Which of these 14 crystals that contain phosphorus has a maximum atomic spin moment of 2.71 μB, within 0.20 μB? We'll check them one by one, using PBE+U in VASP. The table below shows the volume per atom for each candidate. We have these from earlier calculations.

```
candidate,volume per atom (Å³)
Mn3P4O6F6 (I-43m),15.2
Gd2CdP2 (Cmc2_1),22.9
Co2AgP2O8 (P2_1/c),12.4
TiMn3P4O16 (Pm),12.5
Zn2CrP2O9 (C2),13.4
V2NiP2O10 (P2_1/c),11.7
Cr2HgP2O8 (Fddd),12.9
SrEu2AlP3 (Cmce),26.4
Co3P2O9 (I4cm),13.2
LaGdP10 (P2_1/m),21.6
MnNiPO5 (C2/c),11.2
Ni2BiPO6 (Cmcm),12.4
CrFeP2O8 (P2_1/m),11.6
NaCrP2O7 (P2_1),12.3
```

In crystals that contain phosphorus, earlier results link the two. A larger volume per atom mostly means a larger maximum atomic spin moment. We let that steer the choice.

First candidate: V2NiP2O10. Result: 1.80 μB. The value is too low, so we move to a larger volume per atom. We take Co3P2O9 (13.2 Å³) and get 2.82 μB. That is close enough to 2.71 μB. We are done after two runs.